For InBP2 (P-4m2), the mean nearest-neighbour distance depends on the biaxial strain in the (001) plane. We look for the setting that gives 2.252 Å, within 0.002 Å, using PBEsol in GPAW. Runs can only be made at 0, +1.5, +3 and +4.5 %.

We start at 0 %. The result is 2.209 Å. Here the result is too low. Since stretching a crystal usually moves its atoms apart, we can tell where to look rather than guess. The next run uses +1.5 %, and it yields 2.224 Å.

Following the straight line through the last two runs leads to about +4.3 %. So the next run is at +4.5 %, which yields 2.253 Å. We are now within the tolerance, and the search is complete.